Identifying which of the crystals of space group I-4 meets a set cohesive energy

Among 8 crystals of space group I-4, a crystal with a cohesive energy of 1.3 eV/atom, within 0.1 eV/atom, was sought. Candidates were calculated one after another using Hartree-Fock in VASP. Before these calculations, the structures had been relaxed with r2SCAN. Values of mean atomic mass, available in advance for all candidates, are listed here.

| candidate | mean atomic mass (u) |
|---|---|
| AgSiBO4 | 30.11 |
| Sr2SiGeN4 | 41.50 |
| Ca2SiGeN4 | 29.61 |
| InTlTeS4 | 82.15 |
| Cd2SiGeN4 | 47.70 |
| Mg2SiGeN4 | 25.67 |
| AgGeBO4 | 36.47 |
| Ba2SiGeN4 | 53.93 |

Among crystals of space group I-4, a higher mean atomic mass had mostly gone with a lower cohesive energy in earlier results, and the choice was guided by this.

1. For the first candidate, Cd2SiGeN4, the calculated cohesive energy was 2.1 eV/atom.
2. Since the last result exceeded the target, Ba2SiGeN4 was tried next, as its mean atomic mass of 53.93 u was higher. It gave 2.6 eV/atom.
3. Contrary to the rule of thumb, Ba2SiGeN4 moved the result away from the target. This showed that mean atomic mass alone did not decide the outcome, and the search went on. To bring the value down toward the target, InTlTeS4 was taken next for its higher mean atomic mass of 82.15 u. The result was 1.3 eV/atom.

This crystal met the tolerance, and the search ended with it. In total, three runs were made.